Finding the biaxial strain in the (10-10) plane that gives Al3Sb2As (P3m1) its wanted volume per atom

At which biaxial strain in the (10-10) plane does the volume per atom of Al3Sb2As (P3m1) reach 26.498 Å³, within 0.070 Å³? Calculations with PET-OMAD-S in UPET answer this. The available runs use -3, -2, -1 and 0 %, and nothing lies in between.

The first run, at 0 %, gives 26.980 Å³. At this point the value is too high. The next run uses -1 %, because stretching a crystal usually gives it more volume, and it gives 26.629 Å³.

We continue in the same direction to -2 %, since the last step did not go far enough. The result is 26.291 Å³. Since 26.498 Å³ falls between the results of the adjacent settings -2 % and -1 %, and both lie outside the tolerance, no setting succeeds. The nearest is -1 % with 26.629 Å³. A linear estimate puts the target at roughly -1.4 %.